# Selection among crystals that contain antimony by band gap

The target is a band gap of 0.85 eV, within 0.06 eV. The candidates are 13 crystals that contain antimony. One candidate at a time is calculated with mBJ in VASP. Before these calculations, all structures were relaxed with r2SCAN. The mean atomic mass of each candidate is already known. The table lists it.

| candidate | mean atomic mass (u) |
|---|---|
| Al2SbAs (P-4m2) | 62.7 |
| Mg3Sb2 (P-3m1) | 63.3 |
| Mg2AgSb (Heusler) | 69.6 |
| Ga2In3Sb5 (Cm) | 109.3 |
| Ti2CoIrSb2 (P-4m2) | 98.4 |
| Li2BiSbO4 (Pmma) | 51.1 |
| AlGaIn2Sb4 (P-4m2) | 101.7 |
| Pb2Sb2Te3S2 (Cm) | 122.8 |
| Li2SbAsO6 (R3) | 30.7 |
| Li3Sb (I4/mmm) | 35.6 |
| Ge2Sb2Te3Se2 (Cm) | 103.3 |
| AlGa3Sb3As (Amm2) | 84.5 |
| GeSb2Se4 (I-4m2) | 90.3 |

Earlier results for crystals that contain antimony show a trend. Those with a higher mean atomic mass mostly have a smaller band gap. This guides the choice of candidate. The first candidate is Pb2Sb2Te3S2. Its band gap comes out as 0.41 eV. The result falls short. Next comes Ge2Sb2Te3Se2, with a lower mean atomic mass of 103.3 u. The calculation gives 0.17 eV. The step to Ge2Sb2Te3Se2 went the wrong way. The rule of thumb does not always hold. The mean atomic mass is one factor among others. A result that is too low calls for a lower mean atomic mass. The candidate GeSb2Se4 has 90.3 u. It yields 0.00 eV. The calculation for GeSb2Se4 did not bring the target closer. Clearly the mean atomic mass does not decide alone. The search continues. A result that is too low calls for a lower mean atomic mass. The candidate Mg2AgSb has 69.6 u. It yields 0.00 eV. This is below the target. The next candidate should have a lower mean atomic mass. The choice is Li2BiSbO4 (51.1 u), which gives 0.85 eV. The target of 0.85 eV is met by Li2BiSbO4, with 0.85 eV. The search used five runs.